Candidates are 15 crystals that contain indium. Want density at 9.4 g/cm³, within 0.3 g/cm³. r2SCAN+SOC in the unnamed plane-wave code, one at a time.

Each candidate's mean atomic mass is already available. Here it is.

| candidate | structure | mean atomic mass (u) |
|---|---|---|
| Sc3InN4 | Cmmm | 38.2 |
| InCu2Ag | F-43m | 87.4 |
| InAu6Bi5 | R32 | 195.1 |
| InN | rock salt | 64.4 |
| Al2InBiAs2 | P3m1 | 87.9 |
| InN | wurtzite | 64.4 |
| Ta3In | P4/mmm | 164.4 |
| InBiS2 | P-6m2 | 97.0 |
| NaIn | Fd-3m | 68.9 |
| Ga3InBAs5 | R3m | 70.9 |
| InGeB | P6_3/mmc | 66.1 |
| LaInPt | P-62m | 149.6 |
| LaIn2N3 | P-3m1 | 68.4 |
| In3Rh2 | P-3m1 | 110.1 |
| Mg2InN | R-3m | 44.4 |

Earlier results on crystals that contain indium: mean atomic mass and density mostly rise together. A higher mean atomic mass usually means a higher density. This guides which candidate to try.

First calculation, LaIn2N3: 7.9 g/cm³.

Too low a result points to a higher mean atomic mass, and Al2InBiAs2, at 87.9 u, is calculated next, yielding 5.3 g/cm³.

Result for Al2InBiAs2 went the wrong way. Mean atomic mass alone does not decide it. Continuing. Under target, so higher mean atomic mass next. Candidate LaInPt, mean atomic mass 149.6 u. Result: 10.4 g/cm³.

Over target, so lower mean atomic mass next. Candidate In3Rh2, mean atomic mass 110.1 u. Result: 9.5 g/cm³.

This crystal is the one we wanted. Search done after four runs.